Which crystal has a transverse speed of sound of 4.0 km/s, within 0.1 km/s? There are 13 crystals that contain niobium to choose from. We calculate the transverse speed of sound for one at a time, with PET-OMat-S in UPET 0.3.1.

Each candidate's volume per atom is known from earlier calculations and is shown in the table.

```
candidate,volume per atom (Å³)
TiNbSi (P-62m),16.00
K2NbVO6 (P4/mmm),12.46
Nb3V3Fe2 (R3m),14.36
Nb4CN4 (I4/m),11.81
Ta4NbC4 (I4/m),12.33
TaNbVN3 (P-6m2),10.28
Nb5S4 (I4/m),17.53
Nb2InAsS4 (P-3m1),20.46
TiNbCo4 (Pmma),12.44
Nb3MoN4 (Pmm2),10.85
HfNb2CN2 (P3m1),11.46
TiNbAl2Ru4 (R-3m),14.50
NbW (CsCl type),17.12
```

What do earlier results tell us? For crystals that contain niobium, the transverse speed of sound is mostly lower when the volume per atom is larger. We pick candidates with this in mind. For NbW, the first candidate, we get 2.0 km/s. This is too low. So we pick a crystal with a smaller volume per atom: TaNbVN3, with 10.28 Å³. It gives 4.6 km/s. Draw a straight line through the last two points. It meets the target near a volume per atom of 11.86 Å³. The closest remaining candidate is Nb4CN4 (11.81 Å³). The result is 4.0 km/s. This crystal is the one we were looking for.